### Density of states near the Fermi level among crystals that contain ruthenium

The target is a density of states near the Fermi level of 0.448 states/eV per atom, within 0.030 states/eV per atom, among 12 crystals that contain ruthenium. Each candidate is calculated in turn with LAK, using VASP. The crystal structures had been relaxed with PBEsol before these calculations.

Known values of mean atomic mass for all candidates are listed below.

| candidate | structure | mean atomic mass (u) |
|---|---|---|
| Sr2TiRuO6 | P4/mmm | 42.0 |
| Co2Ru2Si3Ge | Pm | 59.6 |
| LaRu3Si2 | P6/mmm | 83.0 |
| Ba2TaRuO6 | P4/mmm | 65.3 |
| ZrNiRuSi2 | I-4m2 | 61.4 |
| NiRu3Si4 | R3 | 59.3 |
| Ru2P3 | P6_3/mmc | 59.0 |
| Nb2CuRu | P4mm | 87.6 |
| KRu2BiO6 | P4/mmm | 54.6 |
| NbRu | R-3m | 97.0 |
| ZrTiRuN3 | P3m1 | 47.0 |
| Co2NiRu | P3m1 | 69.4 |

In earlier results for crystals that contain ruthenium, crystals whose mean atomic mass is higher mostly had a higher density of states near the Fermi level. The search follows this rule within the family. The first candidate is Ru2P3, with a density of states near the Fermi level of 0.579 states/eV per atom. Since the result exceeds the target, KRu2BiO6 follows, its mean atomic mass being lower at 54.6 u. The result is 0.462 states/eV per atom. This crystal matches the target of 0.448 states/eV per atom and is the one that was looked for. The search ends after two runs.